### Picking a crystal by its effective hole mass from crystals of three elements

We look for an effective hole mass of 0.256 mₑ, within 0.050 mₑ, among 10 crystals of three elements, calculating one candidate at a time with r2SCAN in the unnamed code.

The table below lists the minimum direct gap of every candidate, taken from earlier calculations.

```
candidate  structure  minimum direct gap (eV)
Rb3W2Cl9    P6_3/mmc                    1.392
Ga5InAs6        P3m1                    0.474
AlGa4As5         R3m                    1.128
Hf3SnS8           P2                    0.825
AlAuSe2        I-42d                    0.617
B4PN3          P-43m                    2.112
SrTiO3      P6_3/mmc                    2.243
Sc3In2N5      I4/mmm                    0.983
Al2AsP         P-4m2                    1.818
Y7AlN8            Cm                    1.871
```

Among crystals of three elements, a larger minimum direct gap mostly goes with a larger effective hole mass, according to earlier results. This helps us choose. Candidate one is SrTiO3, and its effective hole mass is 1.513 mₑ. Since the value is too high, the next candidate has a smaller minimum direct gap: Hf3SnS8 with 0.825 eV, giving 0.406 mₑ. Draw a straight line through the last two results: it reaches the target at a minimum direct gap of about 0.633 eV. Among those left, AlAuSe2 with 0.617 eV is nearest. Its result is 0.271 mₑ. That is close enough to the target of 0.256 mₑ, so this crystal is the answer.